r2SCAN calculations in VASP locate the strain along [0001] under uniaxial stress that gives FeSbO3 (R3m) a density of 5.68 g/cm³, within 0.01 g/cm³. The setup permits calculations at -1.5, -0.75, 0, +0.75 and +1.5 % and at no other settings.

Starting at 0 %, the result is 5.74 g/cm³.

The current result is too high, and stretching a crystal usually lowers its density. The search therefore tries +1.5 % next and obtains 5.68 g/cm³. This lies within the tolerance around the target of 5.68 g/cm³, so the search stops after two runs.